### Finding the biaxial strain in the (0001) plane that gives Li14P2N6O3 (P-3) a chosen in-plane stress

We want to find the biaxial strain in the (0001) plane at which Li14P2N6O3 (P-3) has an in-plane stress of 2.1 GPa, give or take 0.4 GPa. To find it, we run PET-OMat-S calculations in UPET. The available settings are limited to -2.4, -1.2, +1.2 and +2.4 %.

Our first try is at +2.4 %, which gives 4.0 GPa.

Our current value is too high, and more stretching needs more tensile stress. The search therefore moves to +1.2 %, which gives 2.2 GPa. That is within the tolerance, so the search ends here.